The search covers 15 crystals of space group R3m that contain selenium, with a density of 6.516 g/cm³, within 0.090 g/cm³, as the aim. One candidate at a time is calculated with rev-vdW-DF2 in VASP 6.6.1. Already known for each candidate is the mean atomic mass, listed as follows.

| candidate | mean atomic mass (u) |
|---|---|
| TiPbSe3 | 98.40 |
| GaSbTeSe2 | 95.41 |
| InGe2SbSe5 | 86.30 |
| InSbTe2Se | 114.15 |
| GaTlTeSe | 120.17 |
| Hg2TeSe | 151.94 |
| WSe2 | 113.93 |
| CdSiTe2Se | 94.93 |
| CdPbSeS | 107.66 |
| Mg2TeSe | 63.80 |
| BiSb3Te4Se2 | 124.26 |
| MnBi2Te2Se2 | 126.58 |
| BiSbSe3 | 113.53 |
| SnPbTeSe2 | 122.29 |
| In2TeSe | 109.05 |

Earlier results for crystals of space group R3m that contain selenium show that those with a higher mean atomic mass mostly have a higher density. The choice of candidate follows this rule.

For SnPbTeSe2, the first candidate, the density comes out as 6.980 g/cm³.

Too high. Moving to a lower mean atomic mass, the next candidate is InSbTe2Se (114.15 u), which gives 6.289 g/cm³.

This result is too low, so a crystal with a higher mean atomic mass is taken next: GaTlTeSe, with a mean atomic mass of 120.17 u. It gives 6.515 g/cm³.

The crystal sought is thus found, its value meeting the target of 6.516 g/cm³ within the tolerance.